The density of Si5Ge7 (Cm) as a function of biaxial strain in the (001) plane

We want to find the biaxial strain in the (001) plane at which Si5Ge7 (Cm) has a density of 4.25 g/cm³, to within 0.01 g/cm³. The calculations use PET-OMat-S in UPET. Calculations can be done at -3.6, -2.4, -1.2 and 0 % and at no other settings.

At 0 %, the first result is 4.04 g/cm³. We are too low at the moment. Recall that stretching a crystal usually lowers its density. Following that, we try -2.4 % next, which gives 4.18 g/cm³.

A linear estimate from the last two points puts the target near -3.6 %, so we run at -3.6 %, the closest setting, and get 4.25 g/cm³. This is within the tolerance, and no further runs are needed.

The following table gathers the runs discussed above and keeps the order in which they were run.

| strain (%) | density (g/cm³) |
|---|---|
| 0 | 4.04 |
| -2.4 | 4.18 |
| -3.6 | 4.25 |